## The pressure that gives AuCl3 (P2_1/c) a chosen volume per atom

At which pressure does the volume per atom of AuCl3 (P2_1/c) reach 23.181 Å³? A deviation of 0.300 Å³ is allowed. The runs use rev-vdW-DF2 in VASP. The settings at which a calculation may be performed are restricted to 0, 2, 4 and 8 GPa.

At 8 GPa, the first run yields 19.989 Å³. So far the result was too low. It is known that pressure lowers the volume per atom. That pointed to 4 GPa as the next setting. The run gave 21.742 Å³. A linear estimate from the last two runs points to about 0.7 GPa. The run at 0 GPa is the nearest possible. Its value is 25.915 Å³. Draw a straight line through the last two results. It meets the target near 2.6 GPa. The closest setting is 2 GPa, which gives 23.191 Å³. This result is within the tolerance. In total the search used four runs.